Finding the shear strain between [1-100] and [0001] at which AlGa2N3 (P3m1) reaches a target minimum direct gap

I looked for the shear strain between [1-100] and [0001] that brings the minimum direct gap of AlGa2N3 (P3m1) to 3.443 eV, within 0.010 eV, using GLLB-SC in GPAW 26.7.0 and trying one setting after another. The crystal structures themselves had been relaxed beforehand with PBE. The settings open to us are 0, +2.25, +4.5 and +6.75 %, and no other values can be run.

At 0 %, the first calculation came out at 3.570 eV. Since the starting run sat at the extreme end of the range and its result was already too high, the search could only move the other way. I tried +4.5 % next and got 3.440 eV. This run, at +4.5 %, gave 3.440 eV, which is close enough to 3.443 eV, and so two runs were enough. Interpolating between the runs, exactly 3.443 eV would be reached at about +4.40 %.